Screening of crystals of space group Pnma for a given band gap

Among 12 crystals of space group Pnma, we seek one with a band gap of 4.400 eV within 0.200 eV. The calculations use LDA as implemented in CP2K, one candidate at a time. The crystal structures were relaxed beforehand with PBE. The table below lists the known mean atomic mass of each candidate.

| candidate | mean atomic mass (u) |
|---|---|
| LaTiO3 | 46.95 |
| MnCoP | 48.28 |
| FeHO2 | 22.21 |
| NaCaAsO4 | 28.86 |
| YCrO3 | 37.78 |
| GaHO2 | 25.68 |
| LaScO3 | 46.37 |
| TiO2 | 26.62 |
| ScHO2 | 19.49 |
| Mg2SnS4 | 42.22 |
| TiSi | 37.98 |
| PbAs2S4 | 69.33 |

The choice of candidates follows a trend in earlier results for crystals of space group Pnma. There, a higher mean atomic mass mostly comes with a smaller band gap.

We start with NaCaAsO4, which gives 3.460 eV. The result undershoots. A lower mean atomic mass should help, so we take FeHO2 (22.21 u). It returns 0.498 eV. Against the rule of thumb, FeHO2 increases the distance to the target. The mean atomic mass is thus not all that counts. Since the value is below the target, we try ScHO2, with a lower mean atomic mass of 19.49 u. This gives 4.509 eV. This crystal is therefore the one sought, and the search ends.